## Controlling the lattice parameter b of Zn5Te2Se2S (Cm) through the share of Zn replaced by Cd

The question is at which share of Zn replaced by Cd the lattice parameter b of Zn5Te2Se2S (Cm) reaches 4.23 Å, within 0.01 Å. Calculations with Stillinger-Weber in LAMMPS provide the answer. Only the settings 0, 20, 60 and 80 % can be examined, as the runs are restricted to these values.

The value obtained at 20 %, the starting point, is 4.14 Å. Since the value falls short of the target and one run gives no indication of direction, the next calculation is placed at 0 %, yielding 4.10 Å. The straight line connecting the two latest results crosses the target at about 65 %, and the nearest available choice, 60 %, gives 4.23 Å. This lies within the tolerance, and the search ended there.

In the table below, the runs described above appear in the sequence in which they were performed.

```json
[
  {"share replaced (%)": 20, "b (Å)": 4.14},
  {"share replaced (%)": 0, "b (Å)": 4.10},
  {"share replaced (%)": 60, "b (Å)": 4.23}
]
```